# Among crystals that contain magnesium, one crystal with the wanted effective electron mass

This search covers 12 crystals that contain magnesium. The target is an effective electron mass of 0.496 mₑ, within 0.010 mₑ, calculated with PBE in VASP for one candidate at a time. Values of band gap from prior calculations are available for all candidates:

| candidate | structure | band gap (eV) |
|---|---|---|
| Ca2MgZn3O6 | R3 | 1.7 |
| Mg2HfTiO6 | Fm-3m | 1.1 |
| Mg4Zn3HgTe6Se2 | Cm | 1.0 |
| MgCdS2 | R-3m | 1.4 |
| LaMgScO4 | I4mm | 2.8 |
| Mg4TeSeS2 | R3m | 1.3 |
| Na4MgTe2BrCl | I4mm | 0.6 |
| Ba3Mg2ZnB3O9F3 | R3 | 3.9 |
| MgCd2SnS4 | Pmm2 | 1.2 |
| Mg2SiO4 | spinel | 4.8 |
| LiMg6InO8 | P4/mmm | 2.2 |
| Sr2MgB2O6 | C2/m | 4.6 |

Within crystals that contain magnesium, earlier data show that crystals with a larger band gap mostly also have a larger effective electron mass. This is used to direct the search.

1. Starting with Mg4TeSeS2, the result is 0.226 mₑ.
2. This is too low, so a crystal with a larger band gap is taken next: Sr2MgB2O6, whose band gap is 4.6 eV. It gives 0.487 mₑ.

The crystal therefore meets the requirement, and the search stops after two runs.